This search targets a volume per atom of 14.666 Å³ (within 0.100 Å³) among 11 crystals that contain tungsten. I calculate candidates one by one with PW91 in VASP. Below, the candidates are listed with their mean atomic mass, which is already known.

| candidate | mean atomic mass (u) |
|---|---|
| WO3 (P4/nmm) | 58.0 |
| WMo2 (I4/mmm) | 125.2 |
| WN (NiAs type) | 98.9 |
| W2MoSi6 (C222) | 70.2 |
| WMo3 (P4/mmm) | 117.9 |
| W2Mo (Fmmm) | 154.5 |
| TiW (Cmmm) | 115.9 |
| Zr3CoRuWSi3 (Pm) | 78.0 |
| WP (NiAs type) | 107.4 |
| RuW (P4/mmm) | 142.5 |
| WBiAs (Pmn2_1) | 155.9 |

For crystals that contain tungsten, earlier results indicate that the volume per atom is mostly larger where the mean atomic mass is higher. This guides my choice. The first candidate is WN, for which I obtain 10.238 Å³. The value lies below the target, so I select RuW, with a higher mean atomic mass of 142.5 u. I find 14.966 Å³. The value lies above the target, so I select WMo2, with a lower mean atomic mass of 125.2 u. I find 15.996 Å³. Against expectation, WMo2 moves the result away from the target. The mean atomic mass clearly does not tell the whole story. With the result above the target, I move to WP, whose mean atomic mass of 107.4 u is lower. The calculation gives 14.702 Å³. The value agrees with 14.666 Å³ within the tolerance, so this crystal is the answer to the search.